### Mn2Ge (P6_3/mmc): reaching a target maximum atomic spin moment by varying the share of Ge replaced by As

We want to find the share of Ge replaced by As at which the maximum atomic spin moment of Mn2Ge (P6_3/mmc) reaches 2.118 μB, within 0.010 μB. To answer this, we run optB86b-vdW calculations in VASP 6.6.1. The crystal structures used here had been relaxed beforehand with PBEsol. The settings open to us are limited to 0, 8.33, 16.67 and 25 %, so only these can be considered.

We start with 8.33 % and obtain 2.050 μB. The result falls short of the target, and we do not yet know which way to go. So we try 0 %, where the value is 2.119 μB. Since this falls within the tolerance, the search ends after two runs. Between the runs, a value of exactly 2.118 μB would be expected at roughly 0.12 %.